The lattice parameter a of SrBi2O6 (P-31m) is to reach 5.609 Å, within 0.006 Å, by a suitable choice of pressure. Calculations with MS-PBEl in VASP find it. The search is restricted to 0, 2.5, 5 and 7.5 GPa, since no other settings can be run.

A first run at 7.5 GPa yields 5.555 Å. So far the result is too low, and pressure usually shortens the lattice parameters. This points to 5 GPa, which gives 5.574 Å. By a straight line through the last two runs, the target lies at about 0.4 GPa. Running 0 GPa, the closest available, yields 5.629 Å. A straight line through the last two runs reaches the target at about 1.8 GPa. The nearest available setting is 2.5 GPa, which gives 5.598 Å. Result: no setting found. The neighbours 0 GPa and 2.5 GPa bracket 5.609 Å, both outside the tolerance, and 2.5 GPa comes closer, at 5.598 Å. Interpolating linearly, 5.609 Å would be reached at about 1.6 GPa.

The runs are listed below in the order in which they were made.

```json
[
  {"pressure (GPa)": 7.5, "a (Å)": 5.555},
  {"pressure (GPa)": 5, "a (Å)": 5.574},
  {"pressure (GPa)": 0, "a (Å)": 5.629},
  {"pressure (GPa)": 2.5, "a (Å)": 5.598}
]
```